### Finding the biaxial strain in the (0001) plane that gives HfTiSi (P6_3/mmc) the wanted volume per atom

Our question is this: which biaxial strain in the (0001) plane brings the volume per atom of HfTiSi (P6_3/mmc) to 16.8 Å³, to within 0.1 Å³? To find out, we run calculations with PBEsol in the unnamed code. Only the settings -1.2, 0, +1.2 and +2.4 % can be used for the runs, so we have to pick from this list.

At 0 %, the first calculation gives 16.2 Å³. The current result is too low. We can use what we know, namely that stretching a crystal usually gives it more volume, to pick +1.2 % as the next setting. It gives 16.5 Å³. A straight line through the last two runs reaches the target at about +2.4 %. The nearest setting available is +2.4 %, and it gives 16.8 Å³. This falls within the tolerance, so the search is finished.